The question is which of 12 crystals that contain magnesium reaches an effective hole mass of 1.595 mₑ, within 0.100 mₑ. Each candidate is calculated in turn, with PBE in VASP. The candidates and their minimum direct gap, as known from earlier calculations, are as follows.

| candidate | structure | minimum direct gap (eV) |
|---|---|---|
| Mg2GeO4 | P-3m1 | 3.334 |
| Ba2MgBr6 | P-3m1 | 3.284 |
| Mg2ZnCdO4 | Amm2 | 1.538 |
| MgF2 | fluorite | 6.843 |
| MgSnN2 | I-42d | 0.975 |
| Mg3ZnHg2Se6 | P3m1 | 0.448 |
| SrMgCl4 | P4/mmm | 3.216 |
| Mg2Hg2SeS3 | P3m1 | 0.527 |
| NaMgBO3 | C2/c | 3.611 |
| MgSnP2 | I-42d | 1.192 |
| Y2Mg3P4 | P-43m | 1.770 |
| Mg5Te4S | R3m | 1.827 |

Earlier data on crystals that contain magnesium: minimum direct gap and effective hole mass mostly rise together. So a larger minimum direct gap points to a larger effective hole mass. This guides the selection. Start with Mg2Hg2SeS3. The run gives 0.239 mₑ. The last result is too low, so the search moves to a larger minimum direct gap. Mg5Te4S (1.827 eV) gives 0.477 mₑ. Below the target. Next candidate: SrMgCl4, with a larger minimum direct gap of 3.216 eV. Result: 0.999 mₑ. This is too low. The next choice is NaMgBO3, whose minimum direct gap is larger, at 3.611 eV. It gives 1.601 mₑ. NaMgBO3 gives 1.601 mₑ. This meets the target of 1.595 mₑ, after four runs.